Calculations with PET-OMAD-S in UPET 0.3.1 are used to determine the biaxial strain in the (001) plane at which the density of SiGe (zinc blende) comes to 3.998 g/cm³, within a tolerance of 0.007 g/cm³. Runs can be made at -2.25, -1.5, -0.75 and 0 %, but not at values in between or beyond these.

The search opens with a run at 0 %, and the result is 3.944 g/cm³.

The result up to this point is too low. It is known that stretching a crystal usually lowers its density, so the setting has to be shifted accordingly, and with −1.5 % the calculation gives 4.012 g/cm³.

The target lies between the results at −1.5 % and 0 %, so the next run is at −0.75 %, between the two. It gives 3.977 g/cm³.

The search ends without a suitable setting. The results for the neighbouring settings −1.5 % and −0.75 % lie on either side of the target of 3.998 g/cm³, but neither falls within the tolerance. The closer of the two is −1.5 %, with 4.012 g/cm³, and a straight line between the two results would reach the target at about −1.20 %.